# Tuning the mean nearest-neighbour distance of CdS (zinc blende) by strain along [110] under uniaxial stress

We searched for the strain along [110] under uniaxial stress that brought the mean nearest-neighbour distance of CdS (zinc blende) to 2.531 Å, to within 0.001 Å, using PBEsol calculations in SIESTA 5.4.2. Only a fixed set of settings was available for the simulations: -2, -1, 0, +1 and +2 %.

The search began at 0 %, which gave 2.534 Å. The value so far was too high. Since stretching a crystal usually moves its atoms apart, the next run used -2 %, which gave 2.528 Å.

Drawing a straight line through the two latest results suggested about -1.0 %. The nearest setting, -1 %, gave 2.531 Å. This result fell within the tolerance, so no further runs were needed. In all, the search took three runs.